### Picking one of the crystals of space group P31m that contain sulfur by its bulk modulus

Which of these 13 crystals of space group P31m that contain sulfur has a bulk modulus of 49.33 GPa, within 0.80 GPa? To find out, I calculate the bulk modulus for one candidate at a time with PET-OMAD-S in UPET. For reference, these are the mean nearest-neighbour distances of the candidates, known from earlier calculations:

| candidate | mean nearest-neighbour distance (Å) |
|---|---|
| AlGa2Ag3S6 | 2.4034 |
| Cd6TeSe2S3 | 2.5680 |
| Zn2CdHg3Se3S3 | 2.4405 |
| Cd6SeS5 | 2.5314 |
| Zn6TeS5 | 2.3432 |
| Cd3Hg3TeSe2S3 | 2.5740 |
| Cd3Hg3Te2SeS3 | 2.5882 |
| MgZn3Cd2Se3S3 | 2.4325 |
| Mg6Te2SeS3 | 2.5154 |
| Zn6Te5S | 2.4999 |
| Zn3Hg3TeSe2S3 | 2.4213 |
| MgZn5Te3S3 | 2.4264 |
| Mg2Zn3CdSe3S3 | 2.4242 |

In earlier results for crystals of space group P31m that contain sulfur, the ones with a larger mean nearest-neighbour distance were mostly the ones whose bulk modulus was lower, and that guided the order of the search. I started with Mg2Zn3CdSe3S3, which gave 58.29 GPa. That is too high, so the next candidate has a larger mean nearest-neighbour distance: Zn6Te5S, with 2.4999 Å. It gave 52.27 GPa. A linear estimate from the last two results points to a mean nearest-neighbour distance of about 2.5369 Å. I took Cd6SeS5, the nearest of those left with 2.5314 Å, and got 58.85 GPa. With Cd6SeS5, the result went the wrong way, which shows that the mean nearest-neighbour distance doesn't decide everything. I continued the search. Since the result is above the target, I moved to a larger mean nearest-neighbour distance and took Cd3Hg3Te2SeS3 (2.5882 Å), which gave 48.92 GPa. That matches the target of 49.33 GPa within the tolerance, so this is the crystal I was looking for. It took four runs to find it.